We searched 10 crystals that contain indium for one with an effective hole mass of 2.219 mₑ, to within 0.080 mₑ. Candidates were calculated one after the other with PBE in CP2K. All structures were taken from an earlier relaxation with r2SCAN.

The following table lists the minimum direct gap of each candidate, taken from earlier calculations.

| candidate | minimum direct gap (eV) |
|---|---|
| Al3InO6 (R3) | 3.8 |
| GaInBN3 (P3m1) | 1.0 |
| Rb2KInF6 (Fm-3m) | 5.6 |
| LuScIn2O6 (I-42m) | 1.7 |
| AlGaIn6Se8 (Amm2) | 0.4 |
| ZrIn2PbO6 (R32) | 2.1 |
| Al2InAs2P (I-4m2) | 1.2 |
| AlGaIn6S8 (Amm2) | 0.9 |
| Sc2InBN4 (P3m1) | 1.1 |
| GaIn4P5 (R3m) | 0.5 |

The choice is guided by earlier results for crystals that contain indium: those with a larger minimum direct gap mostly also have a larger effective hole mass.

We started with GaInBN3, which gives 0.354 mₑ. Too low a value calls for a larger minimum direct gap. The next candidate is Rb2KInF6, at 5.6 eV, and it gives 2.194 mₑ. The search is complete: this is the crystal being looked for.